## Finding the biaxial strain in the (11-20) plane at which ZrN (NiAs type) reaches a target mean nearest-neighbour distance

Question: at which biaxial strain in the (11-20) plane does the mean nearest-neighbour distance of ZrN (NiAs type) reach 2.2580 Å, within 0.0020 Å? Calculations with r2SCAN in VASP 6.6.1 answer it. Runs are possible only at -1.5, -1, -0.5 and 0 %.

Starting at -1 %, the calculation returns 2.2702 Å. With the value too high, the search turns to -1.5 %, because stretching a crystal usually moves its atoms apart. The run gives 2.2582 Å. The value falls within the tolerance. No further run is needed.